Sequential mBEEF calculations in VASP are used to identify, among 9 crystals that contain tungsten, a crystal with a formation energy of -0.1755 eV/atom within 0.0200 eV/atom. For guidance, the already known mean atomic mass of the candidates is tabulated below.

\begin{tabular}{lrr}
\hline
candidate & structure & mean atomic mass (u) \\
\hline
CaWS4 & I4\_1/a & 58.69 \\
CdWS4 & I4\_1/a & 70.75 \\
Al10WMo & P321 & 45.80 \\
HfNbWC3 & P3m1 & 81.88 \\
TiAl2W5 & P-4m2 & 127.63 \\
TaNbWC3 & P3m1 & 82.29 \\
W3P2N & P-62c & 104.58 \\
Al2W3Mo3 & R32 & 111.67 \\
Zr2WSi2 & P4/mbm & 84.49 \\
\hline
\end{tabular}

Earlier results for crystals that contain tungsten show that a higher mean atomic mass mostly accompanies a higher formation energy. This trend guides the choice of candidates. The search starts with Zr2WSi2: -0.7068 eV/atom. The value falls short of the target. TiAl2W5, whose mean atomic mass is higher at 127.63 u, is calculated next. It gives -0.1438 eV/atom. This is above the target, so the next candidate has a lower mean atomic mass: Al2W3Mo3, with a mean atomic mass of 111.67 u. It gives -0.1802 eV/atom. The crystal therefore matches the target of -0.1755 eV/atom within tolerance, after three runs.